Question: what thickness of a film with (11-20) faces gives NbN (WC type) a work function of 4.075 eV, within 0.008 eV? The runs below use PBE as implemented in VASP. The crystal structures were relaxed beforehand with PBEsol. I can run calculations only at the following settings: 4.4, 5.9, 7.3 and 8.8 Å.

I start at 4.4 Å and obtain 3.769 eV. My first run used the setting at one end of the range, and its result came out too low. That leaves only settings on one side, so I ran 7.3 Å next, which gives 4.050 eV. Right direction, but too short a step. I continue to 8.8 Å and get 4.070 eV. This meets the target within the tolerance, which ends the search after three runs.